**Sifting through films with (110) faces that contain oxygen for a given ionisation energy**

There are 8 films with (110) faces that contain oxygen to choose from, and the target is an ionisation energy of 6.8 eV, within 0.1 eV. Each candidate gets its own LDA calculation in Quantum ESPRESSO.

As a starting point, here is the mean nearest-neighbour distance of each candidate from earlier calculations.

```
candidate      crystal structure                    film  mean nearest-neighbour distance (Å)
Cu3AgO2(110)                Cmce                   8.7 Å                                1.878
HfSiO4(110)             I4_1/amd                   4.6 Å                                1.715
NbBO4(110)              I4_1/amd                   8.7 Å                                1.555
In2Si2O7(110)               C2/m                  15.4 Å                                1.709
SiO2(110)                      –  12 Å, O at the surface                                1.590
Si4SO7(110)                    –  12 Å, S at the surface                                1.634
Ta2O5(110)                  Cmmm                  11.0 Å                                1.897
CsKO(110)           half-Heusler                   4.7 Å                                2.536
```

Earlier results for films with (110) faces that contain oxygen show that those with a larger mean nearest-neighbour distance mostly have a lower ionisation energy, which helps guide the choice.

To begin, HfSiO4(110) is calculated. Its ionisation energy is 8.1 eV. Too high, then. Next is Ta2O5(110), whose mean nearest-neighbour distance of 1.897 Å is larger, and it yields 6.8 eV. This is the crystal the search was looking for, found after two runs.